## Adjusting share of Cu replaced by Ag to reach a set lattice parameter a for Cu2GeS3 (Imm2)

Runs with r2SCAN in VASP are used to locate the share of Cu replaced by Ag at which the lattice parameter a of Cu2GeS3 (Imm2) equals 6.471 Å, within 0.030 Å. Only the following settings are open for runs: 0, 25, 50, 75 and 100 %.

First run at 25 %: 6.592 Å. The value is above the target, and the direction is not yet known. Second run at 50 % gives 6.752 Å. From a linear estimate through the last two points, the target lies at about 6 %. The nearest setting available is 0 %, which gives 6.469 Å. The target was 6.471 Å, and this result is within tolerance. Done.